# Finding the pressure that gives Y2InCu3O6 (C2/m) a chosen mean nearest-neighbour distance

At which pressure does the mean nearest-neighbour distance of Y2InCu3O6 (C2/m) reach 1.8857 Å, within 0.0020 Å? Calculations with PBEsol in the unnamed plane-wave code answer this. The choice is limited to 0, 4, 8 and 12 GPa, since runs are possible only there.

Starting at 0 GPa, the value is 1.9143 Å.

So far the result is too high, and pressure usually brings the atoms closer together. The search therefore continues with 4 GPa, giving 1.8999 Å.

Through the last two results, a straight line meets the target at about 7.9 GPa, so the next run is at 8 GPa. It gives 1.8869 Å.

At 8 GPa, with 1.8869 Å, the target of 1.8857 Å is met after three runs.

All runs described above are collected here in order.

```
pressure (GPa)  mean nearest-neighbour distance (Å)
0                                            1.9143
4                                            1.8999
8                                            1.8869
```